Using revPBE+D3(BJ) in CP2K, I searched for the biaxial strain in its plane that brings the band gap of AgBiP2Se6 (single layer) to 1.49 eV, within 0.01 eV. The geometries were relaxed with PBE in a separate step before I ran these calculations. The available settings are -3, -1.5, 0, +1.5 and +3 %. No runs are possible between or beyond these values.

At 0 %, the first run gave 1.43 eV.
The result lies below the target, but one run says nothing about the direction, so I added a run at +3 %. That gave 1.31 eV.
Following a straight line through the last two runs leads to about -1.5 %. The nearest available setting, -1.5 %, gave 1.49 eV.
Since this lies within the tolerance, no further runs were needed. The search took three runs in total.